### The biaxial strain in the (100) plane required for a target minimum direct gap in Sc2TeS2 (Immm)

At which biaxial strain in the (100) plane does Sc2TeS2 (Immm) attain a minimum direct gap of 2.299 eV, to within 0.010 eV? This was determined from GLLB-SC calculations performed with GPAW 26.7.0. The crystal structures had previously been relaxed with r2SCAN. Calculations are available only at the following settings: 0, +1.5, +3 and +4.5 %.

An initial calculation at 0 % yields 2.394 eV. The first run used the extreme setting and returned a value that was too high. This left settings on a single side of it, of which +3 % was tried next. The result was 2.300 eV. The tolerance is thus satisfied, and the search terminates after two runs.